We have 8 crystals of space group Pmm2 that contain carbon and want the one with a density of 11.009 g/cm³, allowing 0.300 g/cm³. The density is calculated with LAK in VASP for one candidate at a time.

Before starting, here is the mean atomic mass of every candidate:

| candidate | mean atomic mass (u) |
|---|---|
| Si3Ge3SnC | 54 |
| TiNbW2C4 | 70 |
| Si3Ge3PbC | 65 |
| BC2N | 12 |
| TiWC2 | 64 |
| VWC2 | 65 |
| TaWC2 | 97 |
| NbWC2 | 75 |

Earlier results tell us something useful here: among crystals of space group Pmm2 that contain carbon, the density is mostly higher when the mean atomic mass is higher. The choice of candidates follows this trend.

Our first run is for VWC2, which gives 10.654 g/cm³.

We need a higher result, which points to a higher mean atomic mass. NbWC2, with 75 u, gives 11.123 g/cm³.

The result is within the tolerance, and this crystal is the one the search was after.